The task is to find the pressure at which W3MoO12 (P4/mmm) has a lattice parameter a of 7.571 Å, to within 0.004 Å. Each run uses LDA in VASP. Runs can only be done at 0, 3, 6 and 9 GPa. Nothing in between is available.

We start at 9 GPa and obtain 7.488 Å. We know that pressure usually shortens the lattice parameters. With the value so far too low, the next setting to try is 3 GPa. It gives 7.542 Å. A straight line through the two latest runs crosses the target at about -0.2 GPa. The run at 0 GPa, nearest to this, gives 7.571 Å. The search ends at 0 GPa, where the value of 7.571 Å meets the target of 7.571 Å.